In this part we want to find the pressure at which the density of Si3N4 (P6_3/m) reaches 3.30 g/cm³, within 0.01 g/cm³. To answer this we ran calculations with r2SCAN in VASP 6.6.1. Only the settings 0, 5, 10 and 15 GPa were possible for the runs.

At 0 GPa, the result is 3.20 g/cm³. So far the value is too low. We know that pressure raises the density, so the next step was 5 GPa, which gave 3.26 g/cm³. A linear estimate based on the last two runs gives about 8.3 GPa. We ran 10 GPa, as close to that as possible, and obtained 3.32 g/cm³. Neither 5 GPa nor 10 GPa gets within the tolerance of the target, even though 3.30 g/cm³ lies between their results and no setting lies between them. The best we have is 10 GPa at 3.32 g/cm³. Interpolating linearly gives an estimate of about 8.3 GPa.